## Searching crystals that contain magnesium for a chosen maximum zone-centre phonon frequency without LO shift

This search goes through 10 crystals that contain magnesium to find one with a maximum zone-centre phonon frequency without LO shift of 301.5 cm⁻¹, within 20.0 cm⁻¹. The maximum zone-centre phonon frequency without LO shift is calculated with MACE-MPA-0+D3(BJ) in MACE 0.3.16, one candidate at a time.

Earlier calculations give the mean nearest-neighbour distance of each candidate, listed in the table below.

```
candidate	structure	mean nearest-neighbour distance (Å)
MgZn5O6	P31m	1.9821
MgHfO3	R32	2.0486
CaMgO4	P2_1/c	1.7329
MgZn5O6	Cm	1.9829
MgZnGe2O6	R3	1.9092
MgZn4Te5	R3m	2.6623
MgSc2SnO6	P-6m2	2.0070
MgGeO3	Pnma	1.9303
Mg2Zn3HgS6	P3m1	2.3724
MgZnCl4	P2/m	2.4831
```

What do earlier results for crystals that contain magnesium tell us? Mostly, a larger mean nearest-neighbour distance goes together with a lower maximum zone-centre phonon frequency without LO shift, and we will let this guide the choice.

As a first try, MgGeO3 gives 729.6 cm⁻¹. That is too high, so next is a crystal with a larger mean nearest-neighbour distance: MgZn4Te5, at 2.6623 Å. It gives 272.9 cm⁻¹. This is too low, so a crystal with a smaller mean nearest-neighbour distance is taken next: MgZnCl4, with 2.4831 Å. It gives 315.1 cm⁻¹. This is the crystal we were looking for, so the search is finished.